To find the biaxial strain in its plane at which SnS2 (single layer) has a mean nearest-neighbour distance of 2.6069 Å within 0.0020 Å, runs at several settings are calculated with PBEsol in GPAW 26.7.0. Calculations are available only at 0, +1, +2 and +4 %.

A first run at 0 % yields 2.5676 Å. So far the value is too low. It is known that stretching a crystal usually moves its atoms apart, and this points to +2 % as the next setting. The calculation there gives 2.5873 Å. A linear estimate from the two latest runs gives about +4.0 %. Running at +4 %, the closest available setting, yields 2.6072 Å. Since the value is now within the tolerance, no further runs are needed. The search took three runs in all.